**Picking one of the crystals that contain selenium by its minimum direct gap**

I was looking for one among 13 crystals that contain selenium with a minimum direct gap of 0.274 eV, to within 0.050 eV. Each candidate was calculated in turn in VASP using PBE+D3. All structures had been relaxed with r2SCAN+D3(BJ) first, and the calculations here were done on those. I already had the mean atomic mass for all candidates:

\begin{tabular}{lr}
\hline
candidate & mean atomic mass (u) \\
\hline
InSe (C2/m) & 97 \\
GaSe (R3m) & 74 \\
Ga2TeSe (P6\_3mc) & 87 \\
BiSbTe2Se (Cm) & 133 \\
SnSeS (Cm) & 77 \\
GaInTeSe (P6\_3mc) & 98 \\
Sn3Se4S2 (R3) & 82 \\
Ga4SeS3 (Cm) & 57 \\
Ga2TeSe (P3m1) & 87 \\
BiSbTe2Se (C2/m) & 133 \\
BiSbTe2Se (P2\_1/m) & 133 \\
LiH3Se3C (Pna2\_1) & 32 \\
In3Se2S (Cm) & 89 \\
\hline
\end{tabular}

In earlier results for crystals that contain selenium, the minimum direct gap was mostly smaller when the mean atomic mass was higher, which I used to pick the next candidate.

The first candidate was InSe, and its minimum direct gap came out as 1.225 eV. Since the value was too high, I went for BiSbTe2Se (Cm), with a higher mean atomic mass of 133 u. It came out at 0.258 eV. With this crystal inside the tolerance, the search was complete after two runs.